The study seeks the strain along [010] under uniaxial stress at which MnNi (Amm2) has a density of 8.655 g/cm³, within 0.009 g/cm³. We run PET-OMat-S in UPET to find it. Runs are available at 0, +1, +2 and +3 % and at no other setting.

Our first run uses 0 % and returns 8.760 g/cm³. The value so far is too high. Since stretching a crystal usually lowers its density, the search moves to +1 %, which gives 8.711 g/cm³. Drawing a straight line through the last two results places the target near +2.1 %. We take +2 %, the nearest setting we can use, and obtain 8.650 g/cm³. The result lies within the tolerance, which ends the search after three runs.

The table that follows summarizes the runs above, ordered as we make them.

| strain (%) | density (g/cm³) |
|---|---|
| 0 | 8.760 |
| 1 | 8.711 |
| 2 | 8.650 |